The task: find, among 14 crystals of space group Cm, a crystal whose volume per atom is 22.9 Å³ within 0.6 Å³. We run PET-OMat-S in UPET, one candidate at a time.

We already have the mean atomic mass of each candidate, shown below.

```
candidate	mean atomic mass (u)
NbAsI	98.24
Si2Ge2SnC	55.36
TiNbVO6	31.97
GeSnTeS	87.75
Li4VInO6	24.13
CaMg2Al2	28.53
Al2GaP2N	33.27
GeSnC3	45.47
Si9GeSn2	46.90
TaSi2C3	45.53
AlGa2SbAs2	73.01
Al3InBi3As	112.20
Si5Ge7	54.07
ZnSn2PbO6	60.60
```

We can use what is known for crystals of space group Cm. In earlier results, those with a higher mean atomic mass mostly had a larger volume per atom, so that is how we pick.

For GeSnTeS, the first candidate, the volume per atom is 27.3 Å³. That is too high, so the next pick has a lower mean atomic mass: AlGa2SbAs2, at 73.01 u. It gives 25.7 Å³. A linear estimate through the last two points suggests a mean atomic mass near 47.22 u. Si9GeSn2, with 46.90 u, is the nearest candidate left, and it gives 22.9 Å³. The search stops with this crystal, since it is the one we were looking for.